Search over biaxial strain in the (0001) plane for a target effective hole mass in Ga3InSe3S (P3m1)

Calculations with PBE+D3(BJ) in GPAW 26.7.0 were used to determine at which biaxial strain in the (0001) plane the effective hole mass of Ga3InSe3S (P3m1) comes to 0.27 mₑ, within 0.01 mₑ. Runs are available at -2.4, -1.2, 0, +1.2 and +2.4 % and at no other settings, which means the setting in question can only be one of these.

The search begins at -2.4 %, where the result is 0.30 mₑ.

With the first run placed at an extreme setting and its result too high, the remaining choices all lay on one side of it. The search therefore continued with -1.2 %, and the result there was 0.27 mₑ.

The result is within the tolerance of the target, which concludes the search.